# A target heat capacity at 300 K among crystals that contain magnesium

Among 11 crystals that contain magnesium, which reaches a heat capacity at 300 K of 25.1 J/(K·mol of atoms) to within 0.3 J/(K·mol of atoms)? Calculations with VASP at the PBEsol level, one crystal at a time, decide it. The table lists the mean nearest-neighbour distance of each candidate, taken from earlier calculations.

\begin{tabular}{lrr}
\hline
candidate & structure & mean nearest-neighbour distance (Å) \\
\hline
Mg2Ge & antifluorite & 2.75 \\
MgZnCu2 & Heusler & 2.59 \\
MgZn2Te3 & I-4m2 & 2.66 \\
MgZn3Se4 & Cm & 2.46 \\
MgSiAsP & I2\_12\_12\_1 & 2.36 \\
MgCO3 & R-3c & 1.45 \\
MgO & wurtzite & 1.97 \\
KNa3Mg4Sb4 & I4mm & 3.02 \\
MgInAg2 & Heusler & 2.87 \\
LiMg & WC type & 3.09 \\
Ca3MgGe2 & Pn-3m & 3.02 \\
\hline
\end{tabular}

Following earlier results for crystals that contain magnesium, in which a larger mean nearest-neighbour distance mostly came with a higher heat capacity at 300 K, the choice is made accordingly. We start with MgSiAsP, which gives 21.6 J/(K·mol of atoms). Since the value is too low, we pick MgInAg2 with its larger mean nearest-neighbour distance (2.87 Å) and obtain 25.6 J/(K·mol of atoms). By a straight line through the last two results, the target lies at a mean nearest-neighbour distance of about 2.81 Å. The closest remaining crystal, Mg2Ge (2.75 Å), gives 23.6 J/(K·mol of atoms). The search ends without a match. The results so far and the search rule put the wanted mean nearest-neighbour distance between 2.75 Å and 2.87 Å, and no untried candidate falls in that range. The closest result was that of MgInAg2, at 25.6 J/(K·mol of atoms).